In this example we search among 9 crystals of space group Fm-3m. The goal is a maximum zone-centre phonon frequency without LO shift of 143 cm⁻¹, within 20 cm⁻¹. We run PET-OMat-S calculations in UPET, one candidate after another.

The table below lists the mean atomic mass of every candidate. These values are already known.

| candidate | mean atomic mass (u) |
|---|---|
| Au7Pt | 196.73 |
| Ba2HgTeO6 | 69.88 |
| Li2LuInI6 | 106.51 |
| Zn2Ni6C | 54.99 |
| Fe3Si | 48.91 |
| Rb2TaCl6 | 62.73 |
| Sr2ZnWO6 | 52.05 |
| Pd7Sb | 108.34 |
| Sr2RuBiO6 | 58.13 |

For crystals of space group Fm-3m, a higher mean atomic mass mostly goes with a lower maximum zone-centre phonon frequency without LO shift. Earlier results show this. It helps us pick the next candidate.

1. We start with Fe3Si. The calculation gives 337 cm⁻¹.
2. The target is lower than this. We move to a crystal with a higher mean atomic mass. That is Ba2HgTeO6, at 69.88 u. The result is 649 cm⁻¹.
3. With Ba2HgTeO6, we got further from the target. The rule of thumb did not work here. Other things besides the mean atomic mass matter. The search goes on. Being above the target, this pointed towards a higher mean atomic mass, so I took Au7Pt next, with a mean atomic mass of 196.73 u, and got 148 cm⁻¹.

This crystal is the one we wanted. The search ends after three runs.